IrSbTe (Pca2_1): reaching a set surface energy by adjusting thickness of a film with (100) faces

I am looking for the thickness of a film with (100) faces at which the surface energy of IrSbTe (Pca2_1) comes to 1.189 J/m² (within 0.001 J/m²), using PBEsol in GPAW. I can only run calculations at the following settings: 6.4, 9.6, 12.8 and 16 Å.

I started at 9.6 Å, which gives 1.166 J/m².

The value is too low so far. With only one point the direction is unknown, so next I calculated at 12.8 Å and got 1.189 J/m².

This meets the target within the tolerance, so I concluded the search after two runs.